### Screening films with (100) faces for a given ionisation energy

The task is to find, among 16 films with (100) faces, one whose ionisation energy is 4.70 eV to within 0.10 eV. Each candidate is calculated in turn with PBE in GPAW 26.7.0. From earlier calculations we already know the band gap of every candidate. These values are collected in the following table.

```
candidate         crystal structure                    film  band gap (eV)
Tl2CdSnTe4(100)               I-42m                   4.3 Å            0.6
SiO2(100)                  P4_32_12                   5.1 Å            5.6
MgO(100)                   P4_2/mnm                   5.6 Å            3.8
BaClF(100)                   P4/nmm                   6.6 Å            4.7
Zn2CdSeS2(100)                 Imm2                   4.0 Å            2.3
TiWO5(100)                   Pmn2_1                   3.8 Å            2.7
ZrO2(100)                    Pca2_1                  10.6 Å            3.7
Si2Sn(100)                     C2/m        18.5 Å, H-capped            0.5
Mg3Zn2Sn3O8(100)                  –  8 Å, Sn at the surface            1.2
AlIn2Sb3(100)                 I-4m2                   4.6 Å            1.0
ZrSiO4(100)                   I-4m2                   3.8 Å            3.7
NaAuO2(100)                    C2/m                  11.9 Å            0.9
MgGeO3(100)                    C2/m                  11.6 Å            1.6
SrCaSi(100)                    Pnma                   8.1 Å            0.2
Ga6AsP5(100)                     C2                  17.6 Å            1.1
HfPtGe2(100)                 Pmn2_1                   3.9 Å            0.0
```

Among films with (100) faces, a larger band gap has mostly gone with a higher ionisation energy in earlier results. This tells us where to look first.

Our first calculation is for NaAuO2(100), with a result of 5.54 eV. Too high. We therefore choose HfPtGe2(100), with a smaller band gap of 0.0 eV, and obtain 4.15 eV. Drawing a straight line through the two latest results, we expect the target at a band gap of about 0.4 eV. We take Si2Sn(100), at 0.5 eV, and obtain 4.40 eV. To bring the result up, we pick a crystal with a larger band gap, namely Tl2CdSnTe4(100) at 0.6 eV. The calculation gives 5.16 eV. After four runs, the search ends without a match. The results so far, together with the rule that guided the search, place the wanted crystal at a band gap between 0.5 eV and 0.6 eV, but none of the untried candidates falls in that range. The closest result was that of Si2Sn(100), at 4.40 eV.